The task is to find the strain along [0001] under uniaxial stress at which Co3PtSnS2 (R-3m) has a volume per atom of 15.005 Å³, within 0.006 Å³. I use PET-OMat-S in UPET for the calculations. You can choose among -1.6, -0.8, 0, +0.8 and +1.6 %, since these are the settings at which runs can be done.

The first calculation is at 0 %. It gives 15.034 Å³. With the value too high, I look at what we know: stretching a crystal usually gives it more volume. This points me to -1.6 %, and that run gives 14.989 Å³. I fit a straight line to the last two runs and read off about -1.03 %. The run at -0.8 %, the nearest available setting, gives 15.006 Å³. That is within the tolerance, which ends the search.